The task is to find the strain along [001] under uniaxial stress at which SrSi2 (I4_1/amd) has a uniaxial stress of -3.6 GPa. A result within 0.3 GPa counts. We use PBEsol in VASP 6.6.1. Runs are possible at -2.4, -1.2, +1.2 and +2.4 %, and at no other setting.

First try: +1.2 %. This gives 1.6 GPa. We are too high at the moment. Recall that more stretching needs more tensile stress. This points us to -2.4 %, which gives -3.7 GPa. That is within the tolerance, so the search ends.